The aim is to find which of 13 crystals that contain molybdenum has a density of states near the Fermi level of 0.74 states/eV per atom, to within 0.01 states/eV per atom. The density of states near the Fermi level is calculated for one candidate at a time with PBE in CP2K 2026.2.

For reference, the table below lists the mean nearest-neighbour distance of every candidate from previous calculations.

| candidate | structure | mean nearest-neighbour distance (Å) |
|---|---|---|
| W2Mo | CdI2 type | 2.74 |
| Cr3Mo3Si2 | R32 | 2.42 |
| TiAlMo | P3m1 | 2.80 |
| WMoGeC | P3m1 | 2.31 |
| MoP | I4_1md | 2.46 |
| TaVMoP3 | P-6 | 2.44 |
| HfNb2MoN4 | Pmm2 | 2.20 |
| IrMo | WC type | 2.76 |
| Hf3MoN2 | Imm2 | 2.14 |
| TaMo | R-3m | 2.76 |
| Ag2Pt2WMo3 | Pmm2 | 2.75 |
| Ni2Mo | Immm | 2.56 |
| NbMo3 | R-3m | 2.76 |

Earlier results for crystals that contain molybdenum show that those with a larger mean nearest-neighbour distance mostly have a higher density of states near the Fermi level, which guides the choice of candidate.

Starting with Ag2Pt2WMo3, the result is 0.57 states/eV per atom. As the result is too low, the search moves to a larger mean nearest-neighbour distance, choosing TiAlMo (2.80 Å). This gives 0.75 states/eV per atom. TiAlMo meets the target with 0.75 states/eV per atom, after two runs.